Which of the crystals of three elements meets a set effective hole mass

Among 9 crystals of three elements, one with an effective hole mass of 0.792 mₑ, within 0.020 mₑ, was sought. Candidates were calculated one after another with PBE+D3(BJ) in VASP. The band gap of each candidate was known from earlier calculations and is listed below.

```
candidate  structure  band gap (eV)
W3MoS8           R3m          0.875
ZrBrN           R-3m          1.435
Sn3Se4S2        P3m1          0.587
TiSnS4          P3m1          0.386
PbGeO3          Cmcm          1.611
GeSn3S8         P2/m          0.904
ScAlO3           R3m          2.763
LiBS2            R3m          0.960
WSeS            Imm2          0.860
```

For crystals of three elements, earlier results indicated that the effective hole mass was mostly larger when the band gap was larger. Candidates were picked on that basis.

First, WSeS was calculated. Its effective hole mass came out as 0.746 mₑ. Since the value fell short of the target, LiBS2 was chosen for its larger band gap of 0.960 eV. Its result was 0.798 mₑ. This was the crystal sought, and the search for 0.792 mₑ ended after two runs.